The volume per atom of PdPt3Si2Ge2 (Pm) depends on the biaxial strain in the (001) plane. The aim is a value of 16.02 Å³, within 0.02 Å³. The runs use PBEsol in CP2K 2026.2. Calculations are available only at 0, +1, +2 and +3 %.

A first calculation at 0 % yields 15.73 Å³. A result that is too low calls for a change of setting. The change is chosen because stretching a crystal usually gives it more volume. +1 % is taken next. It yields 15.88 Å³.

A straight line through the last two runs reaches the target at about +1.9 %. The nearest available setting is +2 %. It gives 16.03 Å³. The tolerance is met. The search took three runs in total.